Which of 14 crystals that contain zinc has a volume per atom of 13.374 Å³, within 0.900 Å³? Candidates were calculated one at a time using PBE+D3 in CP2K 2026.2. The candidates and their known mean atomic mass were as follows.

| candidate | mean atomic mass (u) |
|---|---|
| Ba2ZnBi2 (Ibam) | 152 |
| Zn2Cd2SeS3 (Pm) | 66 |
| Zn4CdTeS4 (R3m) | 63 |
| ZnSnN2 (P-4m2) | 53 |
| ZnCdTe2 (P-4m2) | 108 |
| ZnCu (CsCl type) | 64 |
| MgZnBr4 (Cmmm) | 68 |
| Zn3SeS2 (P3m1) | 57 |
| Zn2InAgSe4 (I-42m) | 84 |
| Zn5Hg2TeS6 (R3m) | 75 |
| ZnO (P6_3mc) | 41 |
| Zn6Te2Se3S (C2) | 76 |
| Cs2CaZnBr6 (Fm-3m) | 85 |
| Zn2TeSe (P3m1) | 84 |

Previous results for crystals that contain zinc had shown that a higher mean atomic mass was mostly accompanied by a larger volume per atom, and the next pick was based on this.

1. The first candidate was Zn4CdTeS4, with a volume per atom of 22.275 Å³.
2. To bring the value down, a lower mean atomic mass was needed. ZnO, at 41 u, was calculated and returned 12.302 Å³.
3. The last two results, joined by a straight line, indicated a mean atomic mass of roughly 43 u. The next candidate was ZnSnN2 (53 u), giving 13.950 Å³.

ZnSnN2 gave 13.950 Å³ and met the target. The search was closed after three runs.